**Finding the share of Al replaced by Ru that gives LaAlO3 (R-3c) a target lattice parameter c**

For LaAlO3 (R-3c), the lattice parameter c should come to 13.0490 Å, within 0.0001 Å. Calculations with PBEsol in the unnamed code determine the share of Al replaced by Ru needed. Calculations are available only at the following settings: 0, 7.14, 12.5 and 25 %.

Starting at 0 %, the run gives 13.0483 Å. The opening run took the outermost setting and fell short of the target. This leaves a single direction open. Moving to 7.14 % gives 13.0488 Å. From the last two runs, a linear estimate gives about 10.0 %. The closest available setting, 12.5 %, yields 13.0493 Å. Between the neighbouring settings 7.14 % and 12.5 % the result passes the target value of 13.0490 Å, but neither lies within the tolerance. The best available setting is 7.14 %, which gives 13.0488 Å. Interpolating linearly puts the target at about 9.3 %.